Calculations with PBE in GPAW are used to find the biaxial strain in the (0001) plane at which CaZn2 (P6/mmm) has a mean nearest-neighbour distance of 2.787 Å, to within 0.004 Å. Calculations are available for -2, -1, 0, +1 and +2 % only.

Starting at -2 %, a value of 2.770 Å is obtained. It is known that stretching a crystal usually moves its atoms apart. As the current value is too low, -1 % is run next and gives 2.788 Å. This is within the tolerance, and the search is ended. For exactly 2.787 Å, interpolation between the runs suggests a setting of about -1.06 %.